The goal is the strain along [001] under uniaxial stress that brings the density of NbCu3S4 (P-43m) to 4.350 g/cm³, with a tolerance of 0.005 g/cm³. The runs use LDA in SIESTA. For this question, the workflow performs runs at -1, 0, +1 and +2 % and at no intermediate setting.

A first run at 0 % returns 4.413 g/cm³. The value so far is too high. Since stretching a crystal usually lowers its density, the search moves to +1 %, which gives 4.380 g/cm³. A linear estimate from the last two runs puts the target near +1.9 %. We run at +2 %, the closest available setting, and obtain 4.348 g/cm³. With the result inside the tolerance around the target of 4.350 g/cm³, the search finishes after three runs.